Using PET-OMat-S in UPET, the longitudinal speed of sound is calculated for one candidate after another, in order to find which of 11 crystals of space group F-43m reaches 5.08 km/s within 0.10 km/s.

The mean atomic mass is known for every candidate and is given in the following table.

| candidate | mean atomic mass (u) |
|---|---|
| LaCeCu4 | 88.87 |
| Co4WMo | 85.92 |
| Li2AlGaGe2 | 42.64 |
| ReTeS | 115.29 |
| MgHfTlAg | 128.76 |
| TaW2Mo | 161.15 |
| YMgAuPb | 129.35 |
| Fe2CoSn | 72.33 |
| K2InTl | 99.35 |
| HfNi4Sn | 88.66 |
| SiGe5N8 | 35.95 |

The choice is guided by earlier results for crystals of space group F-43m: where the mean atomic mass is higher, the longitudinal speed of sound mostly takes a smaller value.

1. Starting with MgHfTlAg, the calculated longitudinal speed of sound is 3.17 km/s.
2. Since the value is too low, a candidate with a lower mean atomic mass is chosen, namely LaCeCu4 (88.87 u). The calculation gives 3.44 km/s.
3. The value is too low. Taking Li2AlGaGe2 next, whose mean atomic mass is 42.64 u and thus lower, gives 5.65 km/s.
4. Since the value is too high, a candidate with a higher mean atomic mass is chosen, namely Fe2CoSn (72.33 u). The calculation gives 5.07 km/s.

As this agrees with the target value of 5.08 km/s within the tolerance, this crystal is the one sought.